A search among crystals that contain molybdenum for a given minimum direct gap: progress report

Which of the 13 crystals that contain molybdenum reaches a minimum direct gap of 1.107 eV, within 0.090 eV? We answer this by calculating candidates one at a time with PBE in CP2K. Before these calculations, the structures had already been relaxed with PBE+D3(BJ). The candidates and their known mean atomic mass are listed in the table.

| candidate | structure | mean atomic mass (u) |
|---|---|---|
| MoSeS | P6_3mc | 68.99 |
| WMo3Te4Se4 | P3m1 | 108.16 |
| WMo3S8 | Pm | 60.68 |
| Mo3TeSe4S | Cm | 84.82 |
| ZrMoTeO8 | P3m1 | 40.25 |
| WMoO4 | Cm | 57.30 |
| WMo3Se3S5 | Pm | 72.41 |
| CdMoTeO6 | P-42_1m | 47.99 |
| WMoSeS3 | Cm | 75.82 |
| WMoSe4 | Pmma | 99.28 |
| Mo2Te3Se | P3m1 | 108.95 |
| Mo4SeS7 | Cm | 57.27 |
| MoTeSe | P-6m2 | 100.84 |

A useful guide comes from earlier results for crystals that contain molybdenum: where the mean atomic mass is higher, the minimum direct gap is mostly smaller.

Our first calculation was for WMo3Se3S5. Its minimum direct gap is 1.266 eV.

That is too high, so the next candidate should have a higher mean atomic mass. We chose WMoSeS3, whose mean atomic mass is 75.82 u, and it gives 1.548 eV.

Against the rule of thumb, WMoSeS3 takes us further from the target. Clearly the mean atomic mass is not the only factor. Since the value is too high, we picked Mo3TeSe4S, which has a higher mean atomic mass of 84.82 u. The result is 1.242 eV.

The result is above the target, which points to a crystal with a higher mean atomic mass. Next is WMoSe4 (99.28 u), giving 1.065 eV.

With this value inside the tolerance, the search is complete and this crystal is the answer.